This search looks for the share of Cd replaced by Ag at which the mean nearest-neighbour distance of Cd (fcc) comes to 2.935 Å, within 0.010 Å. Each run uses PET-OMat-S in UPET. Only the values 0, 12.5, 50, 75 and 100 % can be sampled in the calculations.

A first run at 12.5 % yields 3.135 Å. This is too high. One run does not show which way to go, so a second run is made at 0 %. It gives 3.177 Å. A straight line through the last two runs reaches the target at about 72 %. The nearest available setting is 75 %, which gives 2.972 Å. A linear estimate from the last two runs puts the target near 89 %. The closest setting is 100 %. It gives 2.934 Å. This meets the target of 2.935 Å within the tolerance. The search ends.